In this exercise we ask at which pressure the lattice parameter a of LuScAl2O6 (P2_1/c) reaches 7.607 Å, within 0.020 Å. We answer it with PBEsol calculations in VASP. Keep in mind that results can be obtained for 0, 3, 6, 9 and 12 GPa only, so those are the settings we can check.

As a starting point we take 9 GPa, which gives 7.661 Å. So far the result is too high. Here it helps that pressure usually shortens the lattice parameters. Following that, we move to 12 GPa, which gives 7.603 Å. That is within the tolerance of the target, so no further runs are needed.